Which of 10 crystals of space group P3m1 has a transverse speed of sound of 1.64 km/s, within 0.10 km/s? The transverse speed of sound is calculated with PBEsol in VASP for one candidate at a time. The candidates and their known mean atomic masses are as follows.

| candidate | mean atomic mass (u) |
|---|---|
| AlIn2P2N | 55 |
| AlAgS2 | 50 |
| WSi3C4 | 40 |
| MgHg2S3 | 87 |
| YGaInN3 | 53 |
| AlGaIn2P4 | 56 |
| AlGaBAs3 | 55 |
| CdHg3TeS3 | 117 |
| TiAlCu | 46 |
| TiSi3C4 | 23 |

For crystals of space group P3m1, previous results indicate that the transverse speed of sound is mostly lower where the mean atomic mass is higher. The search uses this to select candidates.

WSi3C4 is taken first, with a result of 4.95 km/s. The result is too high. The next candidate therefore has a higher mean atomic mass: CdHg3TeS3, at 117 u, which gives 1.40 km/s. Since the value is too low, MgHg2S3 is chosen next for its lower mean atomic mass of 87 u. It yields 1.66 km/s. This crystal is therefore the one sought, and the search ends.